Calculations with rev-vdW-DF2 in VASP 6.6.1 serve to establish the biaxial strain in the (0001) plane at which Si3Sn2C (P3m1) attains a mean nearest-neighbour distance of 2.2245 Å, within 0.0010 Å. The available runs are restricted to the settings 0, +1.5, +3 and +4.5 %.

The first run, at +1.5 %, gives 2.2323 Å. The last value was too high. Because stretching a crystal usually moves its atoms apart, the search continued at 0 %, where the value is 2.2243 Å. This lies within the tolerance, and the search is complete after two runs. The setting for exactly 2.2245 Å, interpolated between the runs, is about +0.04 %.